This entry records a search among 16 crystals of three elements for a band gap of 3.1 eV, within 0.2 eV. I run HSE06@PBE in GPAW for one candidate at a time. The geometries come from an earlier relaxation with rev-vdW-DF2. Below are the candidates with their known mean atomic mass.

```
candidate          mean atomic mass (u)
Zn2SnTe3 (P3m1)                     105
CdSnCl4 (C2/m)                       62
SrSnS3 (R3m)                         61
InAlN2 (Pmma)                        42
GeSnS2 (P4/nmm)                      64
ZrPtS4 (P-3m1)                       69
AlBN2 (Pmmn)                         16
W2TeSe3 (P-3m1)                     122
InB2N3 (R-3c)                        30
ZnSnSe2 (R3m)                        86
InB2N3 (P6_3/mcm)                    30
HgPbS2 (P3m1)                       118
WMoO6 (Pm)                           47
W2TeS3 (Pmn2_1)                      99
Pb2SeS (R-3m)                       131
SnSO4 (Pnma)                         36
```

The choice is guided by earlier results for crystals of three elements, where a higher mean atomic mass has mostly come with a smaller band gap.

1. For ZrPtS4, the first candidate, I get 1.2 eV.
2. That is too low, so I take a crystal with a lower mean atomic mass: InB2N3 (R-3c), with 30 u. It gives 3.2 eV.

That matches the target of 3.1 eV, so the search ends here after two runs.